This search concerns BN (wurtzite). We want the thickness of a film with (11-20) faces at which its mean nearest-neighbour distance is 1.465 Å, within 0.002 Å. All runs use PBE in the unnamed code. You can run the calculation at 3.8, 5.1, 6.4 and 7.7 Å, but at no other setting.

We start at 6.4 Å. The result is 1.496 Å.

The value is too high. We do not yet know the direction. A second run at 5.1 Å gives 1.466 Å.

The result is within the tolerance. The search is done.